## Matching a target change in volume per atom within point defects in crystals that contain arsenic

Among 11 point defects in crystals that contain arsenic, we look for a change in volume per atom of 1.043 % within 0.100 %, running r2SCAN+D3(BJ)-ATM calculations in the unnamed plane-wave code for one candidate at a time. Earlier calculations give the distance to the site's neighbours for each candidate, as the table lists.

```
candidate	crystal structure	defect	mean distance to neighbours (Å)
Ga5As4P	Cm	Se-doped, cell of 50 atoms	2.55
GaAs	zinc blende	P-doped, cell of 32 atoms	2.52
Ga4AsP3	Amm2	Ge-doped, cell of 32 atoms	2.41
Al5GaAs2P4	P3m1	20% Zn	2.43
Ta4As3P	C2	Si-doped, cell of 32 atoms	2.58
AlAs	zinc blende	Ir-doped, cell of 54 atoms	2.40
Al2GaInAsP3	Cm	Mg-doped, cell of 48 atoms	2.49
CaCuAs	P6_3/mmc	Ge-doped, cell of 24 atoms	2.37
Sb2AsS2	C2/m	C-doped, cell of 30 atoms	2.07
CuGe2As3	Cc	Al-doped, cell of 36 atoms	2.44
CuAsS	Pnma	N-doped, cell of 24 atoms	1.92
```

Earlier results for point defects in crystals that contain arsenic show that those with a larger distance to the site's neighbours mostly have a larger change in volume per atom, and this guides the choice.

We start with Ir-doped AlAs, which gives -0.216 %. The last value lies below the target, so the next candidate needs a larger distance to the site's neighbours. We choose Se-doped Ga5As4P (2.55 Å), which gives 1.102 %. With this result the crystal matches 1.043 %, and the search stops after two runs.